**Matching a wanted maximum atomic spin moment within a set of films that contain nickel**

The task is to find, among 11 films that contain nickel, one whose maximum atomic spin moment is 2.05 μB, within 0.09 μB. Candidates are calculated one after another with PBE in SIESTA. Structural relaxation was done beforehand, with PBEsol.

The table below lists the density of states near the Fermi level for each candidate, taken from earlier calculations.

```
candidate        crystal structure                    film  DOS within 0.2 eV of the Fermi level (states/eV per atom)
CoNiPd(110)                   I4mm                   9.2 Å                                                        1.2
Fe2CoNi(110)                P4/mmm                   8.1 Å                                                        0.7
Ni6Pt(100)                    C2/m                  10.0 Å                                                        1.6
CoNiCu(010)                   Imm2                   8.8 Å                                                        1.2
NiAg(110)                CsCl type                   4.2 Å                                                        1.7
Fe2Ni(10-11)             CdI2 type                   7.9 Å                                                        1.1
Ni3Pd2(100)                      –  7 Å, Pd at the surface                                                        1.6
ScMnNi2P2(010)              Pmc2_1                  20.6 Å                                                        0.6
Ni2Pt(001)                    Immm                   3.9 Å                                                        1.8
Fe2CoNi2(110)               I4/mmm                   7.0 Å                                                        1.1
CoNiAg4Sn2(100)                  –  9 Å, Co at the surface                                                        0.8
```

Earlier results for films that contain nickel show that those with a higher density of states near the Fermi level mostly have a smaller maximum atomic spin moment. We use this to guide the choice.

Candidate one: Fe2CoNi(110). Result: 2.97 μB. The value is above the target. A higher density of states near the Fermi level is therefore sought, and Fe2Ni(10-11) (1.1 states/eV per atom) is calculated next, giving 2.84 μB. The last value is too high. A higher density of states near the Fermi level points to Ni3Pd2(100), at 1.6 states/eV per atom, which gives 0.84 μB. That's too low, so next is a crystal with a lower density of states near the Fermi level: CoNiPd(110), at 1.2 states/eV per atom. It gives 1.99 μB. This is the crystal we were looking for, so the search ends here.